The task is to find which of 17 crystals that contain tantalum has an exciton binding energy of 0.560 eV, within 0.030 eV. The exciton binding energy is calculated for one candidate at a time with HSE06+BSE in VASP 6.6.1. Before these calculations, all structures had been relaxed with r2SCAN. The table below collects the refractive index at 589 nm with excitons of all candidates, as obtained in earlier calculations.

| candidate | structure | refractive index at 589 nm, with excitons |
|---|---|---|
| YTaO4 | P2/c | 2.187 |
| ScTaO4 | P2/c | 2.282 |
| TaNbIn2O8 | P2 | 2.271 |
| Ba2TaInO6 | Fm-3m | 2.129 |
| Ba2TaAlO6 | Fm-3m | 2.203 |
| BaSrTaAlO6 | F-43m | 2.171 |
| Ta2O5 | C2/c | 2.408 |
| Ta2O5 | Pmmn | 2.277 |
| Ba3TaNbO8 | R3m | 1.984 |
| ScTaO4 | C2/c | 2.319 |
| Ta2O5 | C2/m | 2.092 |
| LiTaO3 | cubic perovskite | 2.290 |
| YTaO4 | C2/c | 2.170 |
| Ba2ScTaO6 | Fm-3m | 2.204 |
| Ba2TaFeO6 | Fm-3m | 2.361 |
| KTaO3 | R-3 | 1.938 |
| TaInO4 | P2/c | 2.258 |

Among crystals that contain tantalum, a higher refractive index at 589 nm with excitons mostly goes with a smaller exciton binding energy, according to earlier results. This guides the choice of candidates.

For ScTaO4 (C2/c), the first candidate, the result is 0.510 eV.

The result lies below the target. Next is LiTaO3, whose refractive index at 589 nm with excitons of 2.290 is lower, and the calculation gives 0.402 eV.

Against expectation, LiTaO3 moves the result away from the target. Since refractive index at 589 nm with excitons does not account for everything, the search proceeds. To raise the result, the search moves to a lower refractive index at 589 nm with excitons, choosing TaInO4 (2.258). Its result is 0.551 eV.

With this value inside the tolerance, the crystal is the one sought, and the workflow finishes after three runs.